# Search among crystals of space group P3m1 that contain phosphorus for a target band gap

This entry searches 10 crystals of space group P3m1 that contain phosphorus for a band gap of 0.740 eV within 0.030 eV. Each candidate is calculated in turn with PBE in PySCF 2.15.1. The crystal structures were relaxed beforehand with PBEsol. Candidates listed with their known mean atomic mass:

\begin{tabular}{lr}
\hline
candidate & mean atomic mass (u) \\
\hline
InBSbP & 70 \\
GaInSbP & 84 \\
AlGaPN & 35 \\
Al3SbAsP & 51 \\
YZnAgP2 & 65 \\
In3SbAsP & 95 \\
Al2AsP & 40 \\
AlIn2SbP2 & 73 \\
AlGa3In2P6 & 54 \\
Ga3SbAsP & 73 \\
\hline
\end{tabular}

In earlier results for crystals of space group P3m1 that contain phosphorus, those whose mean atomic mass is higher mostly have a smaller band gap. The selection follows this rule, restricted to crystals of space group P3m1 that contain phosphorus.

1. First candidate: AlIn2SbP2, giving 0.000 eV.
2. This is too low, so a crystal with a lower mean atomic mass is next: AlGa3In2P6, with 54 u. It gives 0.727 eV.

This crystal is the one sought, and the search ends after two runs.